Our goal is an electron affinity of 3.362 eV, within 0.070 eV, among 8 single layers. We run HSE06@PBE in GPAW on one candidate at a time. Structure relaxation was done beforehand, using r2SCAN+D3(BJ). Earlier calculations give the band gap for each of the candidates, as listed below.

```
candidate  band gap (eV)
ZrHf4Se10          1.401
Sb2S3              1.984
Hf2SnS6            1.968
MoTe4Br            1.586
ZnCdH4O4           3.970
Bi2S3              1.720
Hf2Se3S            1.500
NbSeSBr2           2.035
```

For single layers, earlier results suggest that the band gap and the electron affinity move in opposite directions: a larger band gap mostly means a smaller electron affinity. The choice of candidate follows this rule.

The search begins with Bi2S3. Its electron affinity is 5.073 eV.

The value is above the target, so we go to a larger band gap. NbSeSBr2, with 2.035 eV, gives 3.830 eV.

That is too high, so we move to a crystal with a larger band gap: ZnCdH4O4, at 3.970 eV. It gives 1.563 eV.

The search stops here with no hit. Judging from the results and the selection rule, the band gap of the wanted crystal should lie between 2.035 eV and 3.970 eV, and no candidate left on the list has a band gap in that window. For reference, the nearest value came from NbSeSBr2: 3.830 eV.